This search looks for the share of In replaced by Y at which In2O3 (Pbcn) reaches a band gap of 2.30 eV, within 0.20 eV. I ran the calculations with PBEsol in the unnamed plane-wave code. The available settings are limited to 0, 25, 62.5, 75 and 100 %, and I have no runs at any other value.

Starting point: 25 %, result 1.82 eV. The value is below the target. To find the direction, I tried 62.5 %, which gave 3.04 eV. I found no setting that gives 2.30 eV within the tolerance. The settings 25 % and 62.5 % are adjacent, and their results lie on either side of the target without reaching it. Of the two, 25 % comes closest with 1.82 eV. Interpolating linearly, the target would be reached at about 40 %.